Fe3Ni (Fm-3m): finding the pressure that gives a chosen density

At what pressure does the density of Fe3Ni (Fm-3m) reach 8.576 g/cm³, within 0.020 g/cm³? Calculations with PBEsol in VASP 6.6.1 answer this question. Runs are possible at 0, 3, 6, 9 and 12 GPa and at no other setting.

A first calculation at 0 GPa gives 8.463 g/cm³. The value so far is too low. It is known that pressure raises the density. The next setting is therefore 6 GPa, on the side this points to. It gives 8.697 g/cm³. A linear estimate from the last two runs puts the target near 2.9 GPa. We run at 3 GPa, the closest available setting, and obtain 8.584 g/cm³. The tolerance is satisfied. The search therefore ends.